We want to find, among 12 crystals of space group Pmc2_1, one whose density is 6.13 g/cm³ to within 0.20 g/cm³. Each candidate is calculated in turn with PBE in GPAW 26.7.0.

For each candidate, the mean atomic mass is known in advance, as listed here.

```
candidate  mean atomic mass (u)
NiPtSiGe                     89
ZrHfSi2                      81
Pd2SiGe                      78
ZnCdTe2                     108
CoNiSi2                      43
HfTiSi2                      71
CoNiGe2                      66
HfCo2WSi2                    89
InAlN2                       42
ZnCuS2                       48
HfTi3Si4                     54
ZrTiSi2                      49
```

Earlier results for crystals of space group Pmc2_1 show that those with a higher mean atomic mass mostly have a higher density. This guides the choice of the next candidate.

Starting with HfCo2WSi2, we obtain 10.99 g/cm³. The result is too high. Following the rule of thumb, we pick CoNiSi2, which has a lower mean atomic mass of 43 u, and obtain 6.00 g/cm³. This is the crystal that was sought, so the search ends here.